The question is at which isotropic strain the volume per atom of Cu3Au (Cu3Au type) reaches 13.81 Å³, within 0.04 Å³. I answer it with PBE calculations in the unnamed code. I can run the calculations only at the following settings: -2.72, 0, +0.71, +0.98 and +2.41 %.

I start at 0 %. The result is 13.51 Å³.

The result so far is too low. Since a stretched lattice has more volume per atom, I move to +0.71 %, which gives 13.80 Å³. With this the target is met, and I close the search after two runs.